A screen of crystals of space group R3m that contain oxygen for a chosen density

The goal is a density of 3.507 g/cm³, within 0.200 g/cm³, among 16 crystals of space group R3m that contain oxygen. Each candidate is calculated in turn, using PBEsol in SIESTA 5.4.2. The table below lists the mean atomic mass of each candidate, which is already known.

```
candidate  mean atomic mass (u)
ZnO                          41
Zn3CdO4                      47
RuAsO3                       45
AlAgO2                       42
Sc2O3                        28
MgAl2O4                      20
InCuSO                       57
ZnAlInO4                     39
InGaZnO4                     45
Zn2CuGeO4                    41
Zr2WSiO8                     44
In2O3                        56
NaCNO                        16
GaAgSeO                      68
YAuSO                        83
MgO                          20
```

The choice is guided by earlier results for crystals of space group R3m that contain oxygen: where the mean atomic mass is higher, the density is mostly higher as well. Starting from ZnAlInO4, the calculated density is 5.409 g/cm³. Above target, so we choose a lower mean atomic mass. MgAl2O4 (20 u) gives 3.535 g/cm³. That matches the target of 3.507 g/cm³, and the search among crystals stops here.